To find a crystal among 15 crystals of space group Amm2 that contain sulfur whose Young's modulus is 40.4 GPa, within 1.0 GPa, we run PBEsol calculations in VASP for one candidate at a time. The table below lists the volume per atom of each candidate, taken from earlier calculations.

```
candidate     volume per atom (Å³)
Y3BiSeSO4                   16.961
ZnCdHg2S4                   23.635
RbNbS3                      23.541
Zn4TeS3                     21.301
ZnCd3Te3S                   30.110
Mg3ZnTeSe2S                 25.824
Mg2Cd2SeS3                  24.451
Mg4GaInAg2S8                22.412
ZnCd3Se3S                   25.810
Mg2ZnCdSeS3                 23.010
Zn4Te2SeS                   24.256
Cd4SeS3                     25.638
ZnCd2HgS4                   23.489
ZnCd3TeSe2S                 27.207
Cd4TeSeS2                   27.849
```

Earlier results help here. Among crystals of space group Amm2 that contain sulfur, those whose volume per atom is larger mostly have a Young's modulus that is lower, and this guides the choice. Starting with Mg3ZnTeSe2S, we obtain 45.2 GPa. The result is too high. Following the rule of thumb, we pick ZnCd3TeSe2S, which has a larger volume per atom of 27.207 Å³, and obtain 44.1 GPa. This is too high, so we turn to a crystal with a larger volume per atom: Cd4TeSeS2, with 27.849 Å³. It gives 42.2 GPa. The value lies above the target, so the next candidate should have a larger volume per atom. We choose ZnCd3Te3S (30.110 Å³) and obtain 40.1 GPa. This crystal is the one we were looking for, found after four runs.